Goal of this workflow: a volume per atom of 13.3 Å³ (within 0.1 Å³) for Ba2ZrNbO6 (P4/mmm), reached by adjusting the biaxial strain in the (100) plane. Each run is a PBEsol calculation in VASP 6.6.1. You can choose from -4.5, -3, -1.5 and 0 %. Other settings cannot be run.

To begin, we calculate at 0 %. The result is 14.2 Å³. So far the value is too high, and stretching a crystal usually gives it more volume. That points to -1.5 % as the next setting, and it gives 13.9 Å³. Drawing a straight line through the last two points puts the target near -4.5 %. We run at -4.5 %, the closest setting we can use, and get 13.3 Å³. Since the value is within the tolerance, the workflow stops at this point.

Here is the full list of runs described above, from first to last.

| strain (%) | volume per atom (Å³) |
|---|---|
| 0 | 14.2 |
| -1.5 | 13.9 |
| -4.5 | 13.3 |